**Finding the biaxial strain in the (001) plane that gives TaNO (C2/m) a prescribed minimum direct gap**

At what biaxial strain in the (001) plane does the minimum direct gap of TaNO (C2/m) come to 2.328 eV? A result within 0.004 eV is accepted, and each run is made with PBEsol in VASP. It is assumed that runs are possible at 0, +1, +2 and +3 % and at no other settings.

A first run is made at +3 %, and a value of 2.320 eV is obtained.

The first run was made at the extreme setting, and the value obtained is too low. Only settings on one side remain, so +2 % is taken next. It gives 2.329 eV.

This value is accepted, as it lies within the tolerance of the target.

Interpolation between the calculated points places exactly 2.328 eV at roughly +2.11 %.